The question is which isotropic strain brings the minimum direct gap of HfSnO3 (R-3) to 3.06 eV, within 0.02 eV. Calculations with PBEsol in the unnamed code answer it. The set of possible settings is limited to -2.97, -1.4, 0 and +2.08 %.

At -2.97 %, the first result is 2.83 eV.

The first setting lay at the edge of the range. The resulting value was too low. The search could only continue in one direction. It continued with -1.4 %. The value there is 3.07 eV.

This meets the target of 3.06 eV within the tolerance. The search stops after two runs.